In this example, the question is at which biaxial strain in the (100) plane the mean nearest-neighbour distance of ZnCu2GeSe4 (I-42m) reaches 2.418 Å, within 0.001 Å. To answer it, we run calculations with HSE06 in the unnamed code. For this question, the allowed settings are -1, 0, +1 and +2 %. A run at any other setting is not possible.

At 0 %, the first run comes out at 2.413 Å.

So far the value is too low. Since stretching a crystal usually moves its atoms apart, the next setting should lie on the side this points to, so we try +2 %. It gives 2.424 Å.

Next, we draw a straight line through the last two points. It meets the target near +0.9 %, so we run at +1 %, the closest setting, and get 2.419 Å.

Here the result matches the target of 2.418 Å within the tolerance, and the search ends.